The question: at which biaxial strain in the (010) plane does the in-plane stress of ZrTiH2 (Pmmm) reach 2.870 GPa, within 0.300 GPa? Calculations with PET-OMAD-S in UPET 0.3.1 answer it. Only the settings -2, -1, +1 and +2 % are open to us.

The search starts at -2 %, which gives -2.683 GPa. So far the value is too low. We know that more stretching needs more tensile stress. The search therefore moves to -1 %. The result is -1.159 GPa.

Draw a straight line through the last two results. It meets the target near +1.6 %. We run the nearest setting, +2 %, and get 3.062 GPa. This meets the target within the tolerance. The search took three runs.